**Selection of a crystal with a given minimum direct gap from crystals of space group Cm**

Which of 11 crystals of space group Cm has a minimum direct gap of 1.2 eV, within 0.1 eV? The minimum direct gap is calculated with G0W0@PBE in VASP, one candidate at a time. The geometries used here had been relaxed with PBE+D3(BJ). The mean atomic mass of each candidate is already known and is listed below.

| candidate | mean atomic mass (u) |
|---|---|
| WMo2S6 | 63.12 |
| WMo3S8 | 60.68 |
| Sn2SeS3 | 68.76 |
| WSeS | 98.29 |
| ZrHfSe2S2 | 81.96 |
| Al2BAsN4 | 24.47 |
| AlInS3 | 47.60 |
| W2Se3S | 106.11 |
| AlB2PN2 | 17.93 |
| Al2GaBN4 | 23.82 |
| WMoO4 | 57.30 |

The choice is guided by earlier results for crystals of space group Cm, in which the minimum direct gap is mostly smaller where the mean atomic mass is higher.

For AlB2PN2, the first candidate, a minimum direct gap of 3.0 eV is calculated. Since the result is too high, a higher mean atomic mass is required. The candidate ZrHfSe2S2 (81.96 u) gives 1.2 eV. This crystal is accordingly taken as the one that was looked for, and no further crystals are examined.